## Adjusting biaxial strain in the (110) plane to reach a target density in Al2GaAs3 (I-4m2)

At which biaxial strain in the (110) plane does Al2GaAs3 (I-4m2) have a density of 4.02 g/cm³, to within 0.01 g/cm³? Calculations with SevenNet-l3i5 in SevenNet are used to answer this. The available settings are 0, +1, +2 and +3 %, and runs at settings in between are not possible.

A first run at 0 % comes out at 4.06 g/cm³.

The value so far is too high. Because stretching a crystal usually lowers its density, the next run uses +1 %, which gives 4.03 g/cm³.

That is close enough to 4.02 g/cm³, and the search stops after two runs.